Here we have 11 crystals of space group Cm. We want one whose maximum atomic spin moment is 3.241 μB, give or take 0.100 μB. The runs use PBE in the unnamed plane-wave code, one candidate at a time. Earlier calculations give the density of states near the Fermi level of each candidate. The table below lists them.

<table>
<tr><th>candidate</th><th>DOS within 0.2 eV of the Fermi level (states/eV per atom)</th></tr>
<tr><td>NiCuAgPd</td><td>0.9</td></tr>
<tr><td>MnSnBi2O6</td><td>0.1</td></tr>
<tr><td>HfFe5Ge2Sn2</td><td>0.7</td></tr>
<tr><td>NiCu2Ru</td><td>1.2</td></tr>
<tr><td>Fe2CoNi</td><td>0.9</td></tr>
<tr><td>NaMn2HO5</td><td>0.1</td></tr>
<tr><td>VFe5Ge2Sn2</td><td>0.6</td></tr>
<tr><td>MnFe5Ge2Sn2</td><td>0.5</td></tr>
<tr><td>NiAgAuPd</td><td>1.0</td></tr>
<tr><td>Co5NiRu</td><td>1.4</td></tr>
<tr><td>FeSnBi2O6</td><td>0.2</td></tr>
</table>

The density of states near the Fermi level helps us here. In earlier results for crystals of space group Cm, crystals with a higher density of states near the Fermi level mostly had a smaller maximum atomic spin moment.

The search begins with NiCu2Ru, which gives 0.287 μB. The value is below the target. Next comes MnSnBi2O6, whose density of states near the Fermi level is lower at 0.1 states/eV per atom. The result is 3.776 μB. The straight line through the last two results reaches the target at a density of states near the Fermi level of about 0.3 states/eV per atom, and FeSnBi2O6 (0.2 states/eV per atom) is closest among those left. It gives 3.276 μB. So this is the crystal we were looking for.